The aim here is a lattice parameter a of 5.422 Å for Sc2Al2InN5 (R-3m), to within 0.005 Å, by adjusting the share of Al replaced by Ga. Each trial is a calculation with PBEsol in VASP. The calculations can only be carried out at a fixed set of settings, namely 0, 25, 50, 75 and 100 %.

The search opens at 50 %, with a result of 5.378 Å. This falls short of the target. One result alone cannot tell us the direction to go, so we try 100 % next and get 5.422 Å. This is close enough to the target of 5.422 Å, so the search stops after two runs.